## Volume per atom of ZnHgSe2 (Cm) as a function of strain along [001] under uniaxial stress

The question is at which strain along [001] under uniaxial stress the volume per atom of ZnHgSe2 (Cm) comes to 25.27 Å³ to within 0.02 Å³. It is answered by calculations with Stillinger-Weber in LAMMPS 22 Jul 2025. No setting other than -1, 0, +1 and +2 % can be used in the runs.

An initial run at 0 % returns 25.31 Å³. The current result is too high. It is known that stretching a crystal usually gives it more volume, so the search moves to -1 %, where the value is 25.21 Å³. At this point the search stops without success. The results for the adjacent settings -1 % and 0 % lie on either side of the target of 25.27 Å³, but neither is within the tolerance. Setting 0 % is the closer, with 25.31 Å³. Drawing a straight line between the two results gives about -0.4 % for the target.